**Ta3WC4 (C2/m): determination of the biaxial strain in the (001) plane that yields a specified volume per atom**

The aim is to find the biaxial strain in the (001) plane at which the volume per atom of Ta3WC4 (C2/m) reaches 10.38 Å³, within 0.04 Å³. This is determined by calculations with PET-OMAD-S in UPET. The runs are restricted to the settings -3, -1.5, 0, +1.5 and +3 %.

At −1.5 %, the first calculation yielded 10.58 Å³.

As the result is too high and stretching a crystal usually gives it more volume, the search was moved accordingly. With −3 %, 10.39 Å³ was obtained.

This is within the tolerance of the target, and the search was ended after two runs.